### Screening crystals that contain phosphorus for a desired maximum zone-centre phonon frequency without LO shift

This section searches 13 crystals that contain phosphorus for one whose maximum zone-centre phonon frequency without LO shift equals 282 cm⁻¹, allowing a deviation of 20 cm⁻¹. Each candidate is calculated separately in UPET 0.3.1 with PET-OMAD-S. Previous calculations have established the bulk modulus of each candidate. The table below presents these values.

```
candidate    structure  bulk modulus (GPa)
Nb2BiPS4         P-3m1                  88
Ca2Mg4Bi3P        P3m1                  39
Al2In3Sb3P2       Imm2                  54
In4B2Sb3P3        P3m1                  65
Na3P          P6_3/mmc                  25
In4SbAsP2           Cm                  54
B5As2P2N           R3m                 163
Ca2PCl            R-3m                  37
In2BAsP2          Imm2                  78
Al4AsP3          P-4m2                  79
Al5SbAs3P           Cm                  66
In6PN5            P31m                 115
Ga4As3P          P-43m                  67
```

For crystals that contain phosphorus, previous results suggest that the bulk modulus and the maximum zone-centre phonon frequency without LO shift tend to rise together: those with a higher bulk modulus mostly have a higher maximum zone-centre phonon frequency without LO shift. This serves as a guide in the present search.

The calculation for In4SbAsP2, taken first, gives 311 cm⁻¹.

The result is above the target, which points to a crystal with a lower bulk modulus. For Ca2Mg4Bi3P, with a bulk modulus of 39 GPa, the value obtained is 296 cm⁻¹.

As this value is within the tolerance of the target, the search is concluded, and this crystal is the one sought.